The aim is to find the pressure at which InCu2Au (F-43m) has a density of 12.94 g/cm³, to within 0.06 g/cm³. Each trial setting is calculated with PBEsol using SIESTA. Runs are available at 0, 4, 8, 12 and 16 GPa and at no other settings.

Starting at 8 GPa, we get a result of 12.42 g/cm³. The value obtained so far is too low. Since pressure raises the density, the next run uses 16 GPa, which gives 12.92 g/cm³. With this result inside the tolerance, we stop after two runs.